## Search among crystals with the half-Heusler structure that contain silicon for a given maximum atomic spin moment

Aim: to find which of 11 crystals with the half-Heusler structure that contain silicon has a maximum atomic spin moment of 3.89 μB, within 0.10 μB. The maximum atomic spin moment is calculated with PBE in VASP, one candidate at a time.

Values of density of states near the Fermi level from earlier calculations are given for all candidates in the table below.

<table>
<tr><th>candidate</th><th>DOS within 0.2 eV of the Fermi level (states/eV per atom)</th></tr>
<tr><td>CoMoSi</td><td>1.26</td></tr>
<tr><td>TiVSi</td><td>1.07</td></tr>
<tr><td>HfVSi</td><td>1.20</td></tr>
<tr><td>PdMoSi</td><td>0.75</td></tr>
<tr><td>MnAuSi</td><td>0.21</td></tr>
<tr><td>VPtSi</td><td>0.81</td></tr>
<tr><td>VNiSi</td><td>1.33</td></tr>
<tr><td>MnAgSi</td><td>0.24</td></tr>
<tr><td>MnPtSi</td><td>0.43</td></tr>
<tr><td>MnHgSi</td><td>0.50</td></tr>
<tr><td>HfCoSi</td><td>1.39</td></tr>
</table>

Earlier results for crystals with the half-Heusler structure that contain silicon show that those with a higher density of states near the Fermi level mostly have a smaller maximum atomic spin moment. This guides the choice of candidates.

The calculation of CoMoSi, as first candidate, yields 0.44 μB. This is too low, so a crystal with a lower density of states near the Fermi level is taken next: MnAuSi, with 0.21 states/eV per atom. It gives 3.86 μB. The result matches the target of 3.89 μB, so this crystal is the one looked for, found after two runs.